**Finding the share of Pd replaced by Au that gives Pd (fcc) the longitudinal speed of sound we want**

Our task is to find the share of Pd replaced by Au at which Pd (fcc) has a longitudinal speed of sound of 3.67 km/s, within 0.07 km/s. We shall do this by running PBE calculations in the unnamed code. We are limited to a fixed set of settings here, namely 0, 25, 50, 75 and 100 %, so no other values can be chosen.

A first run at 0 % returns 4.41 km/s.

Our first run sat at one end of the range of settings, and the value it gave was too high. The only way forward is towards the other end, so we try 25 % next and obtain 4.07 km/s.

A straight line through the last two runs reaches the target at about 54 %. The nearest setting available is 50 %, which gives 3.71 km/s.

That is close enough. The answer is 50 %, giving 3.71 km/s, found in three runs.